A minimum direct gap of 10.479 eV, to within 0.200 eV, is the aim of a search among 10 crystals that contain nitrogen. Candidates are calculated one at a time with HSE06 in PySCF 2.15.1. Prior to these calculations, the structures had been relaxed with rev-vdW-DF2. The table below gives the mean atomic mass, which is known beforehand for each candidate.

| candidate | structure | mean atomic mass (u) |
|---|---|---|
| BN | zinc blende | 12 |
| AlN | P-6m2 | 20 |
| GaN | P-6m2 | 42 |
| AlBN2 | P-6m2 | 16 |
| B2AsN | P-6m2 | 28 |
| AlN | P6_3/mmc | 20 |
| BN | P-6m2 | 12 |
| BN | P6_3/mmc | 12 |
| Al2PN | P-6m2 | 25 |
| GaN | P6_3/mmc | 42 |

Earlier results for crystals that contain nitrogen show that a higher mean atomic mass mostly goes with a smaller minimum direct gap. This is used to guide the choice.

The search starts with B2AsN, giving 0.791 eV. The value lies below the target. The next candidate, BN (zinc blende), has a lower mean atomic mass (12 u) and yields 10.471 eV. This crystal matches the target of 10.479 eV, and the search is stopped.